# Searching films that contain selenium for a target ionisation energy

The task: find one of 14 films that contain selenium whose ionisation energy is 6.460 eV, within 0.070 eV. We calculate candidates one by one with r2SCAN in GPAW.

Here is the band gap of each candidate, as known from earlier calculations.

```
candidate,crystal structure,film,band gap (eV)
Mg3HgSe2S2(11-20),P3m1,10.4 Å,2.20
MgCdSeS(11-20),P3m1,6.3 Å,2.88
Pb2TeSe(110),P4mm,9.5 Å,0.83
MgSe(110),zinc blende,16.8 Å,3.37
Cd2TeSe(100),P4/nmm,4.2 Å,0.97
SrSe(110),rock salt,13.2 Å,2.37
Sr2SeS(110),P4/mmm,12.4 Å,2.88
Tl3AsSe2S(010),Cm,14.4 Å,1.32
Sn3Te2Se(010),C2/m,13.1 Å,0.69
Pb4TeSe2S(001),C2/m,14.2 Å,1.37
MgCdSe2(11-20),R-3m,7.9 Å,1.01
ZnSe(110),zinc blende,11.9 Å,2.25
BiSeI(010),Pnma,4.2 Å,2.38
ZnHgSeS(11-20),R3m,6.0 Å,1.76
```

Earlier data on films that contain selenium show a trend. Those with a larger band gap mostly also have a higher ionisation energy. We let this trend guide the search.

1. SrSe(110) goes first. It gives 4.304 eV.
2. Below the target. Next comes MgCdSeS(11-20), with a larger band gap of 2.88 eV. It gives 6.379 eV.
3. Too low. MgSe(110) has a larger band gap, 3.37 eV. Its result is 6.500 eV.

This is within the tolerance of the target, and the search stops after three runs.